# Target band gap for TeO3 (R-3c): a search over biaxial strain in the (10-10) plane

This workflow looks for the biaxial strain in the (10-10) plane that brings the band gap of TeO3 (R-3c) to 1.442 eV, allowing a deviation of 0.020 eV, and answers the question with rMS-RPBEl calculations in VASP. Calculations are limited to a fixed set of settings, namely -1.6, -0.8, 0, +0.8 and +1.6 %.

At +1.6 %, the starting point, the result is 1.217 eV. With the starting setting at the edge of what is available and its result below the target, the search can only proceed in one direction. It moves to +0.8 %, where the calculation returns 1.310 eV.

A straight line through the last two runs reaches the target at about -0.34 %. The nearest available setting is 0 %, which gives 1.399 eV. The direction of the last step was right but its size was too small, so -0.8 % is tried next and gives 1.482 eV. Between -0.8 % and 0 %, two neighbouring settings, the result crosses the target of 1.442 eV, although neither run lands within the tolerance. The workflow reports -0.8 % as the closest, with 1.482 eV, and notes that interpolating linearly between the two results gives about -0.41 %.